We want to find the biaxial strain in the (0001) plane at which Ga2TeSe (R3m) has a volume per atom of 26.7 Å³, give or take 0.1 Å³. To find it, we run PBE+D3(BJ) calculations in VASP. The available settings are limited to -2.25, -1.5, -0.75 and 0 %.

We start at 0 % and get 27.2 Å³. Our current value is too high, and stretching a crystal usually gives it more volume. The search therefore moves to -0.75 %, which gives 26.9 Å³. From a straight line through the previous two runs, the estimate is about -1.25 %. The next run is at -1.5 %, as near to it as we can get, giving 26.6 Å³. This is close enough to the target, and no further runs are needed.